The question is this. At what pressure does the volume per atom of Sr2HfTiO6 (P4/mmm) reach 12.53 Å³, within 0.04 Å³? We answer it with MACE-MPA-0 calculations in MACE 0.3.16. We can only run the calculations at 0, 3, 6, 9 and 12 GPa.

At 0 GPa, the starting point, the value is 13.21 Å³. The current value is too high. It is known that pressure lowers the volume per atom. This points towards 3 GPa, which gives 12.99 Å³. Fit a straight line to the last two points. It meets the target at about 9.3 GPa. So the next run is at 9 GPa, the nearest setting, and gives 12.59 Å³. Closer, but not there yet. Going further, to 12 GPa, gives 12.41 Å³. No setting meets the target. The settings 9 GPa and 12 GPa are neighbours, and 12.53 Å³ falls between their results. Both miss the tolerance. The nearer is 9 GPa, with 12.59 Å³. Linear interpolation puts the target at roughly 10.0 GPa.